Target: a maximum zone-centre phonon frequency without LO shift of 387.85 cm⁻¹ ± 0.50 cm⁻¹ for LiInO (P4/mmm). Parameter varied: biaxial strain in the (001) plane. Method: LDA, SIESTA 5.4.2. Only the settings 0, +0.5, +1 and +1.5 % are available for the calculations.

Starting at +0.5 %, the calculation yields 386.11 cm⁻¹. With the result below the target and only one point available, a probe at +1.5 % follows and yields 380.12 cm⁻¹. The last two runs, joined by a straight line, place the target at about +0.21 %. At 0 %, the nearest setting available, the result is 388.82 cm⁻¹. The search ends without a match. Settings 0 % and +0.5 % are adjacent, and their results bracket the target of 387.85 cm⁻¹, yet both fall outside the tolerance. The closest is 0 %, giving 388.82 cm⁻¹. Linear interpolation between them places the target at about +0.18 %.